At which number of layers does BN (P-6m2) reach a band gap of 7.85 eV, within 0.03 eV? We answer that by running GLLB-SC calculations in GPAW. The structures themselves were relaxed beforehand with rev-vdW-DF2. Keep in mind that the choices are 1, 2, 3 and 4 layers. We can't do a run at any other setting.

First try: 4 layers, which gives 7.28 eV.

Here the first run already used the outermost setting and landed too low. With only one side left to try, we take 3 layers, and the result is 7.38 eV.

Right direction, not enough. Next we try 1 layer, further along, and get 7.87 eV.

This result meets the target within the tolerance, and with three runs made, we're finished.